Calculations with PBEsol, run in GPAW, are made one candidate at a time to find which of 9 crystals that contain germanium reaches a minimum direct gap of 0.58 eV, within 0.03 eV. Before these calculations, all structures were relaxed with r2SCAN+rVV10. The known values of the mean atomic mass for all candidates are as follows.

\begin{tabular}{lrr}
\hline
candidate & structure & mean atomic mass (u) \\
\hline
Ge3PbTe4 & Pm & 116.94 \\
Ge2Bi2Te5 & P-3m1 & 133.47 \\
GeSnO2 & P4mm & 55.83 \\
Ge3PbSe4 & Pm & 92.62 \\
Ge4Te2SeS & Pm & 82.09 \\
Ge2TeSe & Pmn2\_1 & 87.96 \\
Ge2TeSe & P2\_1/m & 87.96 \\
Ge4Se3S & Pm & 69.94 \\
Ge3PbS4 & Pm & 69.17 \\
\hline
\end{tabular}

Earlier results for crystals that contain germanium show that those with a higher mean atomic mass mostly have a smaller minimum direct gap. This guides the choice of candidates. We start with Ge3PbS4, which gives 1.21 eV. The result lies above the target. The next candidate therefore has a higher mean atomic mass: Ge3PbTe4, at 116.94 u, which gives 0.58 eV. This is the crystal that was sought, and no further candidates need to be checked.